Calculations with PBEsol in Quantum ESPRESSO were used to find at which biaxial strain in the (0001) plane the elastic constant C12 of AlGa2N3 (P3m1) came to 120.52 GPa, within 2.00 GPa. Runs were possible only at 0, +1, +2 and +3 %.

The starting point was +3 %, where the value came out as 75.68 GPa.

The value from the first run, made at the edge of the available settings, was too low. This left settings on one side only. +1 % came next and gave 104.50 GPa.

A straight line through the last two runs reached the target at about -0.1 %. The nearest available setting was 0 %, which gave 119.59 GPa.

The result matched the target of 120.52 GPa within the tolerance, and no further runs were made.